The aim is to find, among 16 crystals that contain indium, a crystal whose band gap is 1.087 eV to within 0.060 eV. Each candidate is calculated in turn with PBE using CP2K 2026.2. Before these calculations, all structures had been relaxed with PBEsol.

The table below gives the mean atomic mass of each candidate, which is already available.

```
candidate           mean atomic mass (u)
Al3InC2O2 (P3m1)                      31
In3Pt2 (P-3m1)                       147
Al4GaInP6 (P3m1)                      40
AlInS3 (Cm)                           48
AlInCdO4 (R3m)                        45
Y6AlInN8 (C2/m)                       49
InNiAg (P3m1)                         94
ScInN2 (Pm)                           47
In5P3N2 (Imm2)                        70
Sc2AlInN4 (Fmmm)                      36
Al2In4As3N3 (Pmm2)                    65
Lu6ZnInC2 (P4/mmm)                   125
In3SbAsP (Imm2)                       95
Al3InAs2P2 (R3m)                      51
GaInCdO4 (R3m)                        52
LiInSi2O6 (Pmm2)                      27
```

Earlier results for crystals that contain indium show that those with a higher mean atomic mass mostly have a smaller band gap, which helps guide the choice of the next candidate. First up is In5P3N2, with a result of 0.000 eV. The value falls short, so the next choice is LiInSi2O6, whose mean atomic mass of 27 u is lower. Its result is 1.962 eV. Being too high, this calls for a candidate with a mean atomic mass that is higher. Al2In4As3N3, at 65 u, gives 0.000 eV. Drawing a straight line through the two most recent results suggests a mean atomic mass near 44 u, so the next candidate is AlInCdO4, with 45 u, which yields 1.068 eV. This is the one we were after, which ends the search after four runs.